## A crystal with a prescribed formation energy from among crystals of space group C2/m

Which of 11 crystals of space group C2/m reaches a formation energy of -0.3821 eV/atom, within 0.0500 eV/atom? To answer this, I computed the formation energy of one candidate at a time with PBE+D4 in CP2K 2026.2.

The volume per atom of every candidate is known from earlier calculations and is given in the following table.

```
candidate	volume per atom (Å³)
Sb2Te3	31.8
BiSbTe2Se	31.1
Bi4Te2Se3S	29.9
AuBiCl4	28.8
AgPH2O2	13.3
Sb2S3	23.8
LiPH2O2	12.4
CuPH2O2	11.5
NaLiCO3	10.9
LiBiCl4	25.7
As2Te2Se	26.0
```

Earlier results for crystals of space group C2/m show that those with a larger volume per atom mostly have a higher formation energy. I used this trend to guide the choice of candidates.

I began with LiBiCl4 and found a formation energy of -1.3666 eV/atom. With the result too low, I selected Sb2Te3, which has a larger volume per atom of 31.8 Å³. It yielded -0.0771 eV/atom. A straight line through the last two results puts the target at a volume per atom of about 30.4 Å³. Of the remaining candidates, Bi4Te2Se3S comes closest, at 29.9 Å³, and it gave -0.3980 eV/atom. This matches the target of -0.3821 eV/atom within the tolerance, so the search ended here after three runs.